**Finding the strain along [0001] under uniaxial stress at which ScGaO3 (P6_3/mmc) reaches a given minimum direct gap**

In this exercise we look for the strain along [0001] under uniaxial stress at which ScGaO3 (P6_3/mmc) has a minimum direct gap of 3.057 eV, within 0.010 eV. The calculations are done with AM05 in SIESTA. The crystal structures used here had been relaxed beforehand with another method, PBEsol. Runs are available only at -2, -1, 0, +1 and +2 %, and no intermediate settings may be used.

Our first run is made at 0 %, and it gives 2.992 eV.

The value is below the target. Since one run alone does not show the direction, we try -1 % next and obtain 3.063 eV. The result is within the tolerance of the target, so we stop here, having made two runs.